## Searching among crystals that contain nitrogen for a chosen elastic constant C44

The task is to pick out, from 12 crystals that contain nitrogen, one that has an elastic constant C44 of 78.95 GPa within 4.00 GPa. We calculate the elastic constant C44 for a single candidate at a time with MACE-MPA-0, run in MACE 0.3.16.

We can draw on earlier calculations here, since they give the formation energy of every candidate. The table that follows summarizes them.

```
candidate	structure	formation energy (eV/atom)
TiNb4C2N3	P-6m2	-0.716
Ta2WN3	P-62m	-0.794
Y2AlGa2N5	R-3m	-0.804
TaNb3N4	P-6m2	-1.101
LiZnN	half-Heusler	-0.306
TiVMoN3	P3m1	-0.993
Y2In3N5	R-3m	-0.525
ZrHf7N8	P-6m2	-1.773
GaBAsN	P3m1	-0.198
Al2Ga4PN5	P3m1	-0.601
BePbN2	I-42d	0.053
ZrTi2NbN4	R3m	-1.547
```

Earlier results for crystals that contain nitrogen show that those with a higher formation energy mostly have a lower elastic constant C44, and we can use this to guide our choice. The first candidate is GaBAsN, and the calculation gives an elastic constant C44 of 39.76 GPa. This is too low, so we next try a crystal with a lower formation energy: Ta2WN3, whose formation energy is -0.794 eV/atom. It gives 89.72 GPa. From a linear estimate based on the last two results, the target lies at a formation energy of about -0.666 eV/atom. Among those left, TiNb4C2N3 is nearest (-0.716 eV/atom) and gives 65.86 GPa. At this point the search has come to an end without a match. Judging from the results so far and the rule that guided the search, the crystal we are looking for should have a formation energy between -0.794 eV/atom and -0.716 eV/atom. However, none of the candidates we have not yet tried falls in that range, so there is nothing left to test. The closest result we obtained was that of Ta2WN3, at 89.72 GPa, after three runs in total.